The question here is at which share of Al replaced by Zn the lattice parameter a of AlGaO3 (R-3) reaches 4.929 Å, within 0.002 Å. Calculations with PBE in the unnamed plane-wave code answer it. Since the calculations can only be done at 0, 7.14, 12.5 and 25 %, the question really comes down to which of these settings gets closest.

The first run, at 25 %, gives 4.976 Å.

Starting at an extreme setting has a useful consequence here: the value was too high, so every remaining candidate lies on the same side. The next run used 12.5 % and returned 4.954 Å.

Moving in the same direction was correct but did not go far enough. At 7.14 %, further along, the value is 4.944 Å.

This is closer, but still short of the target. So I went on to 0 %, which gives 4.929 Å.

That is within the tolerance, so the search stops here.